At which pressure does the longitudinal speed of sound of Na2S (antifluorite) reach 5.582 km/s, within 0.040 km/s? Calculations with PBEsol in Quantum ESPRESSO answer this. Calculations are available only at the following settings: 0, 1.5, 3 and 6 GPa.

The search begins at 0 GPa, with a result of 5.354 km/s. Starting at an extreme setting gave a value below the target. The remaining candidates therefore all lie on one side, and 3 GPa is tried next. The result is 5.785 km/s. Drawing a straight line through the last two results puts the target near 1.6 GPa. At the nearest setting, 1.5 GPa, the result is 5.591 km/s. This lies within the tolerance of the target, so the search ends after three runs.